At which biaxial strain in the (11-20) plane does the density of K2PtC2 (P-3m1) reach 4.138 g/cm³, within 0.010 g/cm³? To answer this, calculations with PBEsol in VASP are run at several settings. A run is possible at each of 0, +1.5, +3 and +4.5 %, and these are the only settings we can use.

We begin at 0 %, where the calculation yields 4.213 g/cm³. The result up to this point is too high. It is known that stretching a crystal usually lowers its density, so the setting has to be shifted accordingly, and with +3 % the calculation gives 4.055 g/cm³. A straight line through the last two runs reaches the target at about +1.4 %. The nearest available setting is +1.5 %, and there the result is 4.133 g/cm³. Since this is within the tolerance, no further runs are needed, and the search ends after three runs.